At which share of Cs replaced by Rb does the band gap of CsO (Immm) come to 1.823 eV, within 0.005 eV? We answered this with PBEsol calculations in Quantum ESPRESSO 7.5. Only 0, 25, 50, 75 and 100 % are available as settings for the runs.

The first run, at 0 %, gives 1.726 eV.
The result of the first run was too low. That run used a setting at the end of the range, so only one side was left to search. With 25 %, the value was 1.728 eV.
We went further in the same direction, to 50 %. This gives 1.733 eV.
The target was not yet reached, so we went on to 75 %. It gives 1.774 eV.
The step was in the right direction but too short. A run at 100 % gives 1.821 eV.
This is within the tolerance, and the search ends.